Mean nearest-neighbour distance among crystals that contain cadmium

We look among 14 crystals that contain cadmium for one with a mean nearest-neighbour distance of 2.595 Å, within 0.010 Å. Each candidate is calculated separately with PET-MAD-S 1.6 in UPET 0.3.1. Below is the mean atomic mass of each candidate, known before the search starts.

| candidate | structure | mean atomic mass (u) |
|---|---|---|
| ZnCd3Se4 | Cmmm | 89.81 |
| Mg2Zn3CdTe6 | P3m1 | 93.56 |
| Cd5Te4Se | I-4 | 115.14 |
| Y6AlGaCd2S14 | P3 | 54.33 |
| MgCdSe2 | P3m1 | 73.66 |
| Cd5Hg3SeS7 | R3m | 91.70 |
| CdHg3S4 | P3m1 | 105.30 |
| HgCdSe2 | Pmn2_1 | 117.74 |
| Cd4BiAsCl2 | P3m1 | 100.56 |
| Cd3Se2S | Cm | 87.87 |
| Cd5HgTe3S3 | P3m1 | 103.47 |
| CdTe | P6_422 | 120.00 |
| Zn5CdTe5Se | P3m1 | 96.36 |
| Cd5PbTe6 | C2/m | 127.90 |

Among crystals that contain cadmium, a higher mean atomic mass has so far mostly gone with a larger mean nearest-neighbour distance. This guides the choice of the next candidate.

1. The first candidate is Cd5Te4Se, and its mean nearest-neighbour distance comes out as 2.756 Å.
2. The value exceeds the target, so Mg2Zn3CdTe6, with a lower mean atomic mass of 93.56 u, comes next and gives 2.695 Å.
3. From the last two results, a linear estimate gives a mean atomic mass of about 58.18 u. Among the crystals not yet calculated, Y6AlGaCd2S14 is closest with 54.33 u. Its result is 2.508 Å.
4. The linear estimate through the last two points is a mean atomic mass of about 72.58 u. We calculate MgCdSe2, whose mean atomic mass of 73.66 u is closest, and get 2.598 Å.

We have found the crystal we were looking for, after four runs.